The question here is which of 11 films that contain carbon has an electron affinity of 3.239 eV, within 0.070 eV. The electron affinity is calculated with r2SCAN in GPAW, one candidate at a time. Before these calculations, the structures had been relaxed with PBEsol. We already have the band gap of each candidate from earlier calculations. I have listed them here:

| candidate | crystal structure | film | band gap (eV) |
|---|---|---|---|
| SiC(10-10) | P6_3mc | 10.7 Å, H-capped | 2.991 |
| LiC(010) | Immm | 21.7 Å | 3.048 |
| Si5C(100) | I-4m2 | 3.6 Å, H-capped | 1.147 |
| TiC(110) | zinc blende | 8.3 Å | 0.269 |
| SnGeSiC(11-20) | P3m1 | 7.4 Å | 0.474 |
| Si2Ge5C(11-20) | P3m1 | 9.4 Å | 0.434 |
| Si2GeC(100) | Pmn2_1 | 10.1 Å | 0.381 |
| SiC2(11-20) | P-3m1 | 4.4 Å | 0.299 |
| HfSiC2(11-20) | P3m1 | 8.3 Å | 1.236 |
| HfC(110) | zinc blende | 7.1 Å | 0.538 |
| Al2TeC(11-20) | R3m | 7.2 Å | 1.099 |

In earlier results for films that contain carbon, the ones with a larger band gap were mostly the ones whose electron affinity was smaller, and that guided the order of the search.

First came SiC(10-10). Its electron affinity came out at 2.218 eV.

That is too low, so the next candidate has a smaller band gap: HfSiC2(11-20), with 1.236 eV. It gave 2.831 eV.

Since the result is below the target, I moved to a smaller band gap and took HfC(110) (0.538 eV), which gave 2.881 eV.

Too low, so the search moved to a smaller band gap. The next candidate, TiC(110) with 0.269 eV, gave 3.269 eV.

That matches the target of 3.239 eV within the tolerance, so this is the crystal I was looking for. It took four runs to find it.